This entry records a search among 12 crystals of space group Cm for one with a mean nearest-neighbour distance of 2.67 Å, to within 0.01 Å. Candidates are calculated one after another using PBE+D3(BJ) in SIESTA. As a guide, the mean atomic mass of each candidate is tabulated below.

| candidate | mean atomic mass (u) |
|---|---|
| Al6Ga2SbP7 | 39.99 |
| AlGa2In3Se4S2 | 74.24 |
| Al2GaIn3Se4S2 | 70.68 |
| Ga7SbAs2P4 | 63.11 |
| In7SbAs2P4 | 85.66 |
| GaIn2Se2S | 81.56 |
| CsGeBr2Cl | 80.16 |
| Ga3In3Sb4As2 | 99.21 |
| Al2GaInO6 | 33.45 |
| Al7SbAs2P4 | 41.74 |
| In4Se3S | 91.03 |
| ZnCd3S4 | 66.36 |

Previous results for crystals of space group Cm point to a common tendency, namely that a higher mean atomic mass mostly accompanies a larger mean nearest-neighbour distance. This informs the choice. Starting with CsGeBr2Cl, the result was 2.85 Å. The result exceeds the target. The next candidate is therefore Ga7SbAs2P4, whose mean atomic mass is lower at 63.11 u. Its result was 2.40 Å. Drawing a straight line through the previous two results pointed to a mean atomic mass of about 73.34 u. Among those left, AlGa2In3Se4S2 (74.24 u) was closest. Its result was 2.51 Å. After three runs, no crystal meeting the condition has been found. The results and the search rule together place the mean atomic mass of the wanted crystal between 74.24 u and 80.16 u, a range that no remaining candidate occupies. Nearest to the target of 2.67 Å was AlGa2In3Se4S2, with 2.51 Å.